We seek, among 11 crystals of space group I4/mmm, a crystal whose longitudinal speed of sound equals 5.82 km/s to within 0.10 km/s, calculating the longitudinal speed of sound of each candidate in turn with the unnamed plane-wave code using PBEsol.

The table below gives the mean atomic mass of each candidate, which is known beforehand.

| candidate | mean atomic mass (u) |
|---|---|
| Ta8Pt | 182.5 |
| V4W3 | 107.9 |
| Ta3Nb2 | 145.7 |
| Ta8Pd | 172.7 |
| Hf2TiMoN4 | 69.6 |
| NbAl5Ni2 | 43.2 |
| HfTa3C4 | 96.2 |
| Ti3Cu2 | 54.1 |
| CoGe2 | 68.1 |
| Pt3Re | 192.9 |
| MgHf4ZnI2N6 | 81.5 |

Among crystals of space group I4/mmm, earlier results indicate that a higher mean atomic mass mostly goes together with a lower longitudinal speed of sound, which served as a guide in selecting the next candidate.

The first candidate is V4W3, whose longitudinal speed of sound comes out as 4.93 km/s. As the result falls short of the target, the search turns to a crystal with a lower mean atomic mass, namely CoGe2 (68.1 u), and obtains 4.64 km/s. The value for CoGe2 departs from the target rather than approaching it, a reminder that the mean atomic mass is not the only factor involved. Since the target is undershot, the next candidate is NbAl5Ni2, whose mean atomic mass is lower at 43.2 u, and it returns 7.17 km/s. Joining the last two results by a straight line suggests a mean atomic mass near 56.5 u. The nearest remaining candidate is Ti3Cu2, with 54.1 u, for which the result is 5.83 km/s. As this result meets the target within the tolerance, this crystal is the one being looked for, and the search was complete after four runs.